## Finding the right biaxial strain in the (001) plane for the volume per atom of Ti3Co2Ni2Si5 (Pmm2)

Our aim was to tune the biaxial strain in the (001) plane until the volume per atom of Ti3Co2Ni2Si5 (Pmm2) came within 0.030 Å³ of 14.552 Å³. All runs were done in the unnamed code with PBE. The runs were limited to 0, +1, +2 and +3 %, so no other settings were available to us.

The run at 0 % comes out at 14.166 Å³. Our current value is too low. From physics we expect that stretching a crystal usually gives it more volume. Following that, we chose +2 %, and it gave 14.465 Å³. From a straight line through the last two runs we expect the target at about +2.6 %. The nearest setting is +3 %, giving 14.619 Å³. We could not find a setting that hits 14.552 Å³ within the tolerance. It sits between the results of the neighbouring settings +2 % and +3 %. Of these, +3 % comes closest with 14.619 Å³. Drawing a straight line between them suggests the target would be reached at about +2.6 %.